## Adjusting the biaxial strain in the (100) plane to reach a set density in Ni5Pd2PtSi8 (Pm)

To establish the biaxial strain in the (100) plane that gives Ni5Pd2PtSi8 (Pm) a density of 7.55 g/cm³ (tolerance 0.02 g/cm³), a series of PBEsol calculations was performed with VASP. Runs are available at -4.5, -3, -1.5 and 0 % and at no other settings.

At 0 %, the initial run gave a value of 7.43 g/cm³. The value obtained so far was too low. Since stretching a crystal usually lowers its density, the next run used -1.5 %, which gave 7.56 g/cm³. The result is within the tolerance, and no further runs were needed. In total the search took two runs. An interpolation between the runs indicates that 7.55 g/cm³ itself would be obtained at roughly -1.38 %.